# Which thickness of a film with (110) faces gives ZnSe (zinc blende) the wanted minimum direct gap

This search looks for the thickness of a film with (110) faces at which the minimum direct gap of ZnSe (zinc blende) comes to 1.61 eV, within 0.04 eV, using PBEsol in VASP. The available runs cover 4, 8, 12 and 15.9 Å and no other settings.

A first run at 12 Å returns 1.71 eV.

Too high, and with only one run the right direction is unclear, so we probe 8 Å, which returns 1.90 eV.

Reversing the direction, we try 15.9 Å and get 1.59 eV.

That is within the tolerance, which ends the search after three runs.